At which biaxial strain in the (010) plane does the maximum atomic spin moment of Al2CoNi (P2/m) reach 0.450 μB, within 0.010 μB? Calculations with PBEsol in VASP are used to answer this. Calculations are available at -1.5, -0.75, 0, +0.75 and +1.5 % and at no other settings.

The search opens with a run at -0.75 %, which gives 0.496 μB. The value exceeds the target, but one run alone does not reveal which way the setting should change. A second run at -1.5 % gives 0.455 μB. That is close enough to the target of 0.450 μB, so no further run is needed.